# Adjusting the biaxial strain in the (0001) plane to obtain a target band gap for BaAlGeH (P3m1)

The question addressed here was at which biaxial strain in the (0001) plane the band gap of BaAlGeH (P3m1) would equal 0.76 eV to within 0.01 eV. It was answered with PBEsol calculations in Quantum ESPRESSO 7.5. The grid of settings comprised -2, -1, 0, +1 and +2 % only.

The initial setting was −1 %, giving 0.71 eV. As the first result lay below the target and its dependence on the setting was not yet known, the next run was made at 0 %. This gave 0.65 eV. A straight line through the last two runs reached the target at about −1.8 %. The nearest available setting was −2 %, which gave 0.76 eV. The result met the target of 0.76 eV within the tolerance, so no further runs were made.